This search goes through 9 crystals that contain magnesium to find one whose maximum atomic spin moment is 3.303 μB, within 0.100 μB. Candidates are run one at a time with LDA in CP2K. The relaxation of the structures was carried out with PBEsol, before the calculations reported here. The table below lists the density of states near the Fermi level of every candidate, as known from earlier calculations.

```
candidate         DOS within 0.2 eV of the Fermi level (states/eV per atom)
MgCuGeSnO6 (R3)                                                         0.4
MgMnGe2N4 (Cm)                                                          0.1
MgCoO2 (P4/mmm)                                                         0.7
Mg3V2As3 (R32)                                                          0.5
MgMnO2 (P4/mmm)                                                         0.3
MgMnGe (P4/nmm)                                                         0.5
MgFe2O3 (I4/mmm)                                                        0.3
MgFeO2 (P4/mmm)                                                         0.4
Mg4VN4 (P-43m)                                                          0.3
```

Earlier results for crystals that contain magnesium show that those with a higher density of states near the Fermi level mostly have a smaller maximum atomic spin moment. This guides which candidate to try next.

We start with MgCoO2, which gives 1.537 μB. Too low, so we choose a lower density of states near the Fermi level. The next candidate is Mg3V2As3 (0.5 states/eV per atom), which gives 2.422 μB. The result is below the target. We move to a crystal with a lower density of states near the Fermi level, MgCuGeSnO6 at 0.4 states/eV per atom, and obtain 0.614 μB. With MgCuGeSnO6, the value moved away from the target instead of toward it. The density of states near the Fermi level alone does not decide the outcome, and we continue. Since the value is too low, we pick MgMnO2, whose density of states near the Fermi level is lower at 0.3 states/eV per atom. The calculation gives 3.268 μB. That settles it after four runs: this crystal is the one we were looking for.